To find, among 14 crystals of two elements, the one with a maximum zone-centre phonon frequency without LO shift of 603 cm⁻¹, within 40 cm⁻¹, I calculated the candidates one by one using rVV10 in VASP 6.6.1. Each candidate's volume per atom was already available from earlier calculations, and the table below lists them.

| candidate | structure | volume per atom (Å³) |
|---|---|---|
| BN | Fmm2 | 9.1 |
| NbN | NiAs type | 11.0 |
| MgS | zinc blende | 22.9 |
| MoSe2 | P6_3/mmc | 21.4 |
| PdSn | NiAs type | 21.3 |
| TiNb | CsCl type | 17.7 |
| ZnS | zinc blende | 20.3 |
| GeS | Pnma | 22.2 |
| InSe | R3m | 30.8 |
| BN | P6_3/mmc | 9.1 |
| MoS2 | R3m | 18.4 |
| Sb2Se3 | Pnma | 29.0 |
| MoTe2 | P6_3/mmc | 26.7 |
| GaS | P6_3/mmc | 22.2 |

Since earlier results for crystals of two elements show that a larger volume per atom mostly comes with a lower maximum zone-centre phonon frequency without LO shift, I let this guide the choice.

I started with MgS, whose maximum zone-centre phonon frequency without LO shift came out at 327 cm⁻¹. Since the result was below the target, I moved to MoS2, with a smaller volume per atom of 18.4 Å³, and got 441 cm⁻¹. The last two results, joined by a straight line, point to a volume per atom of about 12.0 Å³. Among the remaining crystals NbN is closest, with 11.0 Å³, and it gave 627 cm⁻¹. This is therefore the crystal the search was meant to find, reached after three runs.